## Thickness of a film with (110) faces required for a target ionisation energy in ZnTe (zinc blende)

The aim was an ionisation energy of 5.424 eV for ZnTe (zinc blende), with a tolerance of 0.010 eV, reached by varying the thickness of a film with (110) faces. All runs were done in GPAW 26.7.0 at the PBEsol level. The calculations used structures previously relaxed with PBE. Runs were available for 4.4, 6.5, 8.7 and 10.9 Å, and only for these.

At 6.5 Å, the starting point, the result was 5.296 eV.
The first value fell short of the target, and a second run at 8.7 Å was needed to find the direction. It gave 5.268 eV.
The step had moved away from the target. The next run was therefore at 4.4 Å, on the other side, and gave 5.419 eV.
The search ended here, since the result was within the tolerance.

The following table records every run in the order it was made.

| thickness (Å) | ionisation energy (eV) |
|---|---|
| 6.5 | 5.296 |
| 8.7 | 5.268 |
| 4.4 | 5.419 |